Using PBEsol in FLEUR MaX-R8.1, I searched for the biaxial strain in its plane at which WMoS4 (single layer) has a minimum direct gap of 1.666 eV, to within 0.020 eV. The available runs cover -1.5, 0, +1.5 and +3 % and nothing in between.

I start at 0 % and get 1.817 eV. The result lies above the target. I do not yet know which way to go, so I try +3 %, which gives 1.508 eV. A linear estimate gives about +1.5 %. The nearest available setting is +1.5 %, and there the value is 1.665 eV. This result meets the target within the tolerance, and three runs were enough.

I list the runs below in the same order as I carried them out.

```
strain (%)  minimum direct gap (eV)
0                             1.817
3                             1.508
1.5                           1.665
```